# Among crystals of space group R-3m, one with the right c-axis thermal expansion coefficient at 300 K

Which of 16 crystals of space group R-3m has a c-axis thermal expansion coefficient at 300 K of 4.34 ×10⁻⁶/K, within 1.00 ×10⁻⁶/K? To find out, the c-axis thermal expansion coefficient at 300 K is calculated with PBEsol in VASP, one candidate at a time. Earlier calculations give the bulk modulus of each candidate, as listed below.

| candidate | bulk modulus (GPa) |
|---|---|
| Mg2PI | 48.0 |
| KLaO2 | 71.5 |
| PbSnS2 | 60.1 |
| MgHgO2 | 104.6 |
| GaInN2 | 199.6 |
| Ba2NCl | 46.1 |
| Li | 13.8 |
| LiInSe2 | 45.0 |
| SiGe | 81.0 |
| K3Cu3As2 | 28.0 |
| Ca2AsI | 33.9 |
| SnPbTe2 | 45.8 |
| Al4C3 | 165.5 |
| RbBiS2 | 41.7 |
| RbYTe2 | 29.9 |
| RbTlO2 | 80.5 |

Within crystals of space group R-3m, earlier results link a higher bulk modulus to a smaller c-axis thermal expansion coefficient at 300 K in most cases. That link steers the choice. For SnPbTe2, the first candidate, the result is 16.31 ×10⁻⁶/K. The value is above the target, so the next choice is MgHgO2, with a higher bulk modulus of 104.6 GPa, and it gives 3.73 ×10⁻⁶/K. This is the crystal the search was looking for, found after two runs.